## Finding a crystal with a target electron affinity among films with (11-20) faces

Which of 15 films with (11-20) faces has an electron affinity of 3.92 eV, within 0.10 eV? We calculate the electron affinity one candidate at a time with HSE06 in VASP. The crystal structures had been relaxed with PBE before these calculations. Known values of the band gap, from earlier calculations, are as follows:

```
candidate          crystal structure             film  band gap (eV)
Ca2TeSe(11-20)                  R-3m            4.4 Å          3.130
Pb3TeSeS(11-20)                 P3m1            4.4 Å          2.184
TiSiC2(11-20)                   P3m1            6.4 Å          1.702
AlInSbAs(11-20)                  R3m            4.4 Å          2.136
YAl3N4(11-20)                   P3m1            8.2 Å          3.145
KCaCO3F(11-20)                 P-6m2           10.3 Å          5.535
InAlN2(11-20)                   P3m1            5.0 Å          1.716
GeTe(11-20)                      R3m            4.2 Å          0.985
ZnTe(11-20)                 wurtzite            8.7 Å          2.858
NaCuCl2(11-20)                  P3m1            4.1 Å          3.630
LaCuO2(11-20)                   R-3m            7.7 Å          3.423
HgCdTe2(11-20)                  P3m1           11.7 Å          1.508
SiGe(11-20)                    P-3m1  9.9 Å, H-capped          1.774
Ge2SnTe2Se(11-20)               P3m1            4.2 Å          1.287
LaCuSO(11-20)                  P-6m2            8.0 Å          2.803
```

For films with (11-20) faces, earlier results link a larger band gap to a smaller electron affinity in most cases. Candidates are picked with this in mind. We begin with ZnTe(11-20), which gives 3.05 eV. This is too low, so the next candidate has a smaller band gap: SiGe(11-20), with 1.774 eV. It gives 3.20 eV. The result falls short of the target. We move to a smaller band gap and take GeTe(11-20) (0.985 eV), which yields 3.90 eV. This crystal falls within the tolerance and is therefore the match. The search took three runs.